Finding the biaxial strain in the (111) plane that gives C (diamond) a target density

Using tblite 0.8.0 at the GFN1-xTB level, we searched for the biaxial strain in the (111) plane giving C (diamond) a density of 3.42 g/cm³, within 0.02 g/cm³. The settings open to us are limited to -2.4, -1.2, 0, +1.2 and +2.4 %.

Starting at +1.2 %, we obtain 3.51 g/cm³. Because stretching a crystal usually lowers its density, a result that is too high calls for a move towards +2.4 %. That run gives 3.43 g/cm³. That is within the tolerance of the target, so the search stops here.